There are 12 crystals that contain silver to choose from. The aim is a Debye temperature of 380 K, within 9 K. Candidates are calculated one after the other with PBE in VASP. Earlier calculations give the volume per atom of each candidate. The table lists them.

| candidate | structure | volume per atom (Å³) |
|---|---|---|
| KAgGeF6 | F-43m | 17.5 |
| AgIrRu2 | Pmmm | 14.9 |
| Li2AgAs | Cmcm | 18.0 |
| AgIr | P4/nmm | 16.1 |
| K4AgAuSb2 | C2/m | 35.0 |
| Na3Ag2Cl5 | C2/m | 22.6 |
| LiAg3Cl4 | P-43m | 25.9 |
| LiMg2Ag3 | P-3m1 | 17.8 |
| MgAg | CsCl type | 18.5 |
| AgMo3 | Cmmm | 16.2 |
| AgMo3 | Cu3Au type | 15.9 |
| Al3Ag | Cu3Au type | 16.9 |

Earlier results for crystals that contain silver show a pattern. Those with a larger volume per atom mostly have a lower Debye temperature. This guides our choice among them. LiMg2Ag3 is the first candidate. It gives a Debye temperature of 227 K. This is below the target. A smaller volume per atom should help. AgIrRu2 has a volume per atom of 14.9 Å³, and its result is 385 K. The result lies within the tolerance. So this is the crystal sought.